## Transverse strain of ZrHfGe2O8 (I-4) as a function of strain along [110] under uniaxial stress

The question addressed here is at which strain along [110] under uniaxial stress the transverse strain of ZrHfGe2O8 (I-4) comes to 0.149 %, allowing a deviation of 0.030 %. Calculations with PBE, run in VASP, are used to answer it. The settings available for runs are -1, -0.5, +0.5 and +1 %, and each run uses exactly one of them.

A first calculation at -1 % returns 0.332 %. The result up to here was too high. Given that a crystal that is stretched in one direction usually shrinks across it, the appropriate next setting was +0.5 %, and it gave -0.165 %. A linear estimate from the last two runs places the target near -0.45 %, so the next run is made at the nearest available setting, -0.5 %. It yields 0.167 %. This meets the target of 0.149 % within the tolerance, and the search stopped after three runs in total.

The following table records each of the runs described above, kept in the order in which they were made.

```
strain (%)  transverse strain (%)
-1                          0.332
0.5                        -0.165
-0.5                        0.167
```